At which biaxial strain in the (0001) plane does CsGeBr3 (R3m) reach a band gap of 2.738 eV, within 0.010 eV? I worked this out with G0W0@PBE calculations in ABINIT 10.8.3. The crystal structures were relaxed with PBE before these calculations. The setup allows runs at -2, -1, 0, +1 and +2 %, but not at any other setting.

First I tried 0 % and got 2.667 eV. Since the value was too low and a single run gives no direction, I tried −1 % next and got 2.617 eV. The last two runs, joined by a straight line, point to roughly +1.4 %. I used +1 %, the closest available, and it gave 2.740 eV. Since that falls inside the tolerance, no further runs were needed. In total it took three runs.